The share of Se replaced by S is varied until the electron affinity of ZrHf2Se6 (single layer) equals 5.100 eV to within 0.008 eV. Each run is a calculation with PBEsol in VASP. Runs can be carried out at 0, 33.3, 66.7, 83.3 and 100 % only.

The first run, at 83.3 %, gives 5.210 eV. The result lies above the target. To establish which way the value moves, a further run is made at 33.3 %. It yields 5.140 eV.

A linear estimate based on the last two results places the target near 5 %. The run is made at the closest available setting, 0 %, and yields 5.103 eV. This value agrees with the target of 5.100 eV within the tolerance, so no further run is required.

For reference, all runs described above are summarised below in chronological order.

```json
[
  {"share replaced (%)": 83.3, "electron affinity (eV)": 5.210},
  {"share replaced (%)": 33.3, "electron affinity (eV)": 5.140},
  {"share replaced (%)": 0, "electron affinity (eV)": 5.103}
]
```